I look among 11 crystals that contain caesium for one with a band gap of 4.3 eV, to within 0.2 eV. Each candidate is calculated in turn with B3LYP in VASP 6.6.1. Before these calculations I had relaxed all crystal structures with PBE.

The candidates with their known mean atomic mass:

```
candidate   structure  mean atomic mass (u)
CsPH2O4        P2_1/m                    29
Cs3PBr6         Fm-3m                    91
CsRbSiF6        F-43m                    40
Cs2AsPH4O8         Pm                    31
CsAsH2O4       P2_1/m                    34
CsSrBrCl2      P4/mmm                    74
Cs2SnI3Cl3       Fmm2                    97
Cs2SnI6         Fm-3m                   127
Cs2SnICl5        I4mm                    77
Cs2SnI4Cl2     I4/mmm                   107
Cs2SnCl6        Fm-3m                    66
```

I go by a trend from earlier results for crystals that contain caesium: the ones with a higher mean atomic mass mostly have a smaller band gap.

For CsAsH2O4, the first candidate, the band gap is 5.9 eV.

That is above the target. I move to a higher mean atomic mass and take Cs2SnCl6 (66 u), which gives 4.2 eV.

It matches 4.3 eV within the tolerance, so this is the crystal I wanted.